Which of the crystals that contain yttrium has the band gap we need

Which of these 12 crystals that contain yttrium has a band gap of 1.036 eV, to within 0.200 eV? We work through them one at a time with vdW-DF-cx in SIESTA.

Each candidate's mean atomic mass is known in advance and given below.

| candidate | structure | mean atomic mass (u) |
|---|---|---|
| YRu3Si2 | P6/mmm | 74.71 |
| Y2O3 | P2_1/m | 45.16 |
| Y2AsPO8 | I-4m2 | 34.31 |
| YHg | CsCl type | 144.75 |
| YAlO3 | R-3c | 32.78 |
| Cs2Y2Hg2Se5S | Amm2 | 105.98 |
| Y3InN4 | R-3m | 54.70 |
| YAlO3 | I4/mcm | 32.78 |
| Rb2NaYF6 | Fm-3m | 39.68 |
| Y2AsPS8 | I-4m2 | 45.02 |
| YScIn2N4 | R3m | 52.44 |
| YNi2B2C | I4/mmm | 39.99 |

Among crystals that contain yttrium, a higher mean atomic mass mostly goes with a smaller band gap, according to earlier results. This tells us where to look first.

We begin with Y2O3 and obtain 2.722 eV. Above target, so we go to Y3InN4, whose mean atomic mass is higher at 54.70 u. Result: 0.881 eV. That is within the tolerance, so this is the crystal we were looking for.